The density of Cd (hcp) depends on the pressure. We look for the pressure that gives 8.09 g/cm³, within 0.08 g/cm³. For this we run PBE calculations in the unnamed plane-wave code. The calculations can be done only at -2, -1, 0, 0.9, 2.1, 4.5, 9, 15, 22.5 and 30 GPa.

We begin with 22.5 GPa. This gives 10.64 g/cm³. So far the result is too high. Since pressure raises the density, we move to 15 GPa. The result is 10.05 g/cm³. A straight line through the last two runs reaches the target at about -9.92 GPa. The nearest available setting is -2 GPa. It gives 7.64 g/cm³. Draw a straight line through the last two results. It meets the target near 1.17 GPa. The closest setting we can use is 0.9 GPa, which gives 8.33 g/cm³. By a straight line through the last two points, the target lies at about -0.11 GPa. We run at 0 GPa, the nearest setting. This gives 8.14 g/cm³. The result agrees with 8.09 g/cm³ within the tolerance. The search ends after five runs.

All runs just described are gathered in the table below. Read it from top to bottom to follow the order of the work.

```
pressure (GPa)  density (g/cm³)
22.5                      10.64
15                        10.05
-2                         7.64
0.9                        8.33
0                          8.14
```